**Control of mean nearest-neighbour distance in CoNi3Ge4 (Pm) by biaxial strain in the (001) plane**

The objective is a mean nearest-neighbour distance of 2.3094 Å for CoNi3Ge4 (Pm), to within 0.0009 Å, by adjusting the biaxial strain in the (001) plane. Each run is a PBEsol calculation in VASP. Calculations are available only at the following settings: -3.6, -2.4, -1.2 and 0 %.

The first run, at 0 %, gives 2.3162 Å. At this stage the result is too high. It is known that stretching a crystal usually moves its atoms apart. The search therefore moves to -2.4 %, where the value is 2.3036 Å. Using a linear estimate from the last two runs, the target lies at about -1.3 %. The nearest available setting, -1.2 %, gives 2.3098 Å. The result is close enough to the target, and the search stops after three runs.